Our question: at what biaxial strain in the (0001) plane does the mean nearest-neighbour distance of AlGaSbAs (R3m) reach 2.5383 Å, within 0.0020 Å? We answer it with PBE+D3(BJ) calculations in CP2K. Runs are possible at -2, -1, 0, +1 and +2 %, and at no other setting.

First try: -2 %. This gives 2.5000 Å. So far the value is too low. Since stretching a crystal usually moves its atoms apart, the search moves to -1 %. That run gives 2.5093 Å. Fit a straight line to the last two points. The target falls at roughly +2.1 %. So we run at +2 %, the nearest setting. We get 2.5376 Å. The result lies within the tolerance. The search is over after three runs.